Using CP2K 2026.2 with rev-vdW-DF2, the volume per atom is calculated for one of 13 crystals of space group Pmm2 after another, until one comes within 0.700 Å³ of 23.953 Å³.

The table below gives the known mean atomic mass for each candidate.

| candidate | mean atomic mass (u) |
|---|---|
| TiSiC2 | 25 |
| ZrWS2 | 85 |
| SiSnC2 | 43 |
| NbW2MoS8 | 68 |
| Hf3WSe8 | 113 |
| ZnCdTeSe | 96 |
| ZrSiC2 | 36 |
| Al3InSbP3 | 51 |
| AlGaSbP | 62 |
| HfSiC2 | 58 |
| ZnHgTeSe | 118 |
| TaGaCd2As4 | 97 |
| ZrW3Se8 | 106 |

Among crystals of space group Pmm2, a higher mean atomic mass has mostly gone with a larger volume per atom in earlier results. That is a useful guide for picking the next candidate.

A first calculation for ZrW3Se8 yields a volume per atom of 21.950 Å³.

The value falls short, so the search turns to Hf3WSe8, whose mean atomic mass is higher at 113 u. Its result is 24.009 Å³.

The result falls within the tolerance, so this crystal is the answer and no more candidates need checking.